This section determines the pressure that brings the volume per atom of FeCl3 (ReO3 type) to 22.62 Å³, to within 0.10 Å³, using PBEsol as implemented in VASP 6.6.1. Calculations are available only at the settings 0, 2, 4, 6 and 8 GPa.

The initial run is made at 0 GPa and gives 25.50 Å³.

The value so far is too high. Since pressure lowers the volume per atom, the next run used 2 GPa, which gave 24.59 Å³.

The last two results, joined by a straight line, point to about 6.3 GPa. Since the nearest available setting is 6 GPa, the next run is made there. It gives 23.18 Å³.

A straight line through the last two runs reaches the target at about 7.6 GPa. The nearest available setting is 8 GPa, which gives 22.61 Å³.

That result is within the tolerance, and the search is complete after four runs.